This search looks among 10 films that contain fluorine for one with an electron affinity of 4.12 eV, within 0.20 eV. Candidates are calculated one by one with PBEsol in Quantum ESPRESSO 7.5.

Earlier calculations report the mean nearest-neighbour distance for all candidates. The values are collected in the following table.

```
candidate        crystal structure                             film  mean nearest-neighbour distance (Å)
Si3F(111)                        –  9 Å, H-capped, F at the surface                                1.982
RbNaF2(110)                 P4/mmm                           10.6 Å                                2.459
BaCa2F6(10-10)               P-3m1                           14.0 Å                                2.308
CsRbTiF6(11-20)               P3m1                            9.1 Å                                2.085
CsNbF6(11-20)                  R-3                           12.0 Å                                2.047
NaCoF4(010)                   Cmmm                            3.6 Å                                1.965
Al4N3F3(100)                    C2                            4.1 Å                                1.864
YTeF(11-20)                   R-3m                            6.1 Å                                2.551
BaIF(100)                   P4/nmm                            9.2 Å                                2.875
SrF2(111)                 fluorite                           13.2 Å                                2.475
```

Among films that contain fluorine, a larger mean nearest-neighbour distance mostly goes with a smaller electron affinity. This follows from earlier results and guides the search.

1. For CsRbTiF6(11-20), the first candidate, the calculated electron affinity is 3.49 eV.
2. This is too low, so the next candidate has a smaller mean nearest-neighbour distance: Si3F(111), with 1.982 Å. It gives 5.80 eV.
3. A straight line through the last two points suggests a mean nearest-neighbour distance of about 2.057 Å. The candidate left that comes nearest is CsNbF6(11-20), with 2.047 Å. It gives 4.02 eV.

This crystal meets the target. The search took three runs.